I searched 13 crystals that contain lead for an effective hole mass of 0.735 mₑ, allowing 0.040 mₑ either way, calculating one candidate at a time with r2SCAN in VASP. Each candidate's minimum direct gap is known from earlier calculations and is given in the following table.

```
candidate            minimum direct gap (eV)
TaAlPb2O6 (P4/mmm)                     1.855
SnPb4Se2S3 (I4/mmm)                    0.361
Zn2Pb3Te4Se (C2/m)                     0.608
PbZrO3 (Amm2)                          3.360
SrTi3Pb2O9 (Amm2)                      2.699
Hg2Pb3S5 (C2/m)                        0.808
SrTi2PbO6 (I4mm)                       2.451
SnPbBr2F2 (P4mm)                       2.658
CdPb4Te5 (C2/m)                        1.296
Zr3SnPb2O9 (P-3m1)                     2.629
PbTe (P6_3/mmc)                        1.395
Zn5PbTe6 (P3m1)                        1.407
MoPbO4 (I4_1/a)                        3.140
```

I chose candidates using a trend from earlier results for crystals that contain lead. Within this group, a larger minimum direct gap is mostly accompanied by a larger effective hole mass.

For the first candidate, Hg2Pb3S5, I obtained 0.647 mₑ. That is too low, so I moved to a crystal with a larger minimum direct gap: CdPb4Te5, at 1.296 eV. It gave 0.170 mₑ. The result for CdPb4Te5 moved away from the target, against the rule of thumb, so the minimum direct gap is not all that counts here. I carried on with the search regardless. Since the result was too low, the next candidate needed a larger minimum direct gap. I chose SrTi3Pb2O9, with 2.699 eV, and got 0.748 mₑ. The value is close enough to 0.735 mₑ, so this crystal is the one I wanted, found after three runs.